**Matching a wanted band gap within crystals of space group P3m1 that contain sulfur**

Which of 8 crystals of space group P3m1 that contain sulfur has a band gap of 1.6 eV, within 0.1 eV? To find out, I calculated the band gap with PBE in FLEUR MaX-R8.1 for one candidate after another. The structures used here had already been relaxed with PBEsol. Each candidate is listed below with its mean atomic mass, known in advance.

```
candidate  mean atomic mass (u)
Zn3SeS2                   56.54
Zn3TeS2                   64.64
Zn2CdS3                   56.56
Pb3TeSeS                 143.37
Zn6TeSeS4                 60.59
GeSnSeS                   75.59
MnHgS2                    79.91
Sn2SeS                    87.11
```

I chose candidates using a trend from earlier results for crystals of space group P3m1 that contain sulfur. Within this group, a higher mean atomic mass is mostly accompanied by a smaller band gap.

1. First I calculated Zn3TeS2 and got 0.3 eV.
2. To bring the value up, I turned to a crystal with a lower mean atomic mass. That was Zn3SeS2, at 56.54 u, which gave 1.6 eV.

With this result within the tolerance, the search is over after two runs, and this is the crystal I was after.